Runs with PBEsol in GPAW 26.7.0 were made to find the pressure at which Li2Se (antifluorite) had a change in volume per atom of -15.1 %, within 0.5 %. Runs were possible only at the following settings: 2, 4, 6 and 8 GPa.

The first run, at 2 GPa, gave -5.0 %. A value that was too high came from the first run, which had used the setting at the end of the range. The search therefore continued with 6 GPa on the only side left, and this run gave -12.2 %. A linear estimate from the last two runs put the target at about 7.6 GPa, so the next run was made at the nearest available setting, 8 GPa. It gave -15.1 %. The result lay close enough to the target of -15.1 %, so the search stopped here.

The runs are tabulated below in the order in which they were performed.

| pressure (GPa) | change in volume (%) |
|---|---|
| 2 | -5.0 |
| 6 | -12.2 |
| 8 | -15.1 |